## Reaching a target mean nearest-neighbour distance in MgZnSi2As4 (I-4) by varying the strain along [110] under uniaxial stress

We want the strain along [110] under uniaxial stress at which MgZnSi2As4 (I-4) has a mean nearest-neighbour distance of 2.3946 Å. A deviation of up to 0.0010 Å is acceptable. The calculations use r2SCAN in VASP. Only the settings -3.6, -2.4, -1.2 and 0 % are open to us.

The first run, at -1.2 %, gives 2.3982 Å.

So far the value is too high. We know that stretching a crystal usually moves its atoms apart. The search therefore moves to -3.6 %. The result is 2.3861 Å.

By a linear estimate, the target lies at about -1.9 %. The nearest setting available is -2.4 %, which yields 2.3926 Å.

The search ends without a match. Settings -2.4 % and -1.2 % sit next to each other. Their results enclose 2.3946 Å. Neither is close enough. The best run is -2.4 %, giving 2.3926 Å. A linear estimate places the target at about -2.0 %.